Among 12 crystals of four elements, we searched for one with a band gap of 1.3 eV, within 0.2 eV, calculating the band gap with LAK in VASP 6.6.1 for one candidate at a time. The geometries were taken from an earlier relaxation with r2SCAN. Each candidate is listed below together with its known mean atomic mass.

```
candidate   structure  mean atomic mass (u)
Al2InBi2As         Cm                   110
ScFeBi2O6         R-3                    61
ZnAl2GeN4          Pm                    31
Nb5MoB3C3        P3m1                    52
Nb3WC2N2           Pm                    64
Sr2TaInO6        C2/m                    57
LaYAl2O6       P4/mmm                    38
Cd5PbSe3S3         Cm                    92
In3Ag3BiSb         Pm                   125
Ti2TaVSi8        C222                    46
Sr2HfPbO6        Pmm2                    66
Sc3Ga2InN6       C2/c                    39
```

Candidates were chosen according to earlier findings for crystals of four elements, in which a higher mean atomic mass mostly accompanied a smaller band gap. First, 1.8 eV was obtained for ScFeBi2O6. The result exceeded the target, so a candidate with a higher mean atomic mass was calculated next. For Sr2HfPbO6, with 66 u, the result was 1.4 eV. The result met the target of 1.3 eV within the tolerance, and this crystal was taken as the one sought.